Search over biaxial strain in the (001) plane for a chosen volume per atom in CsKH2F4 (I422)

The question is which biaxial strain in the (001) plane gives CsKH2F4 (I422) a volume per atom of 16.054 Å³, within 0.030 Å³. It is answered by calculations with r2SCAN, carried out in GPAW 26.7.0. Calculations are available only at the following settings: -1.5, -0.75, 0, +0.75 and +1.5 %.

At 0 %, the first run yields 16.344 Å³.

The next run uses -0.75 % and gives 16.194 Å³. This choice follows from the value so far being too high, since stretching a crystal usually gives it more volume.

Drawing a straight line through the last two results gives about -1.45 % for the target. The run is made at -1.5 %, the nearest available setting, and yields 16.046 Å³.

As this falls within the tolerance, the search is complete.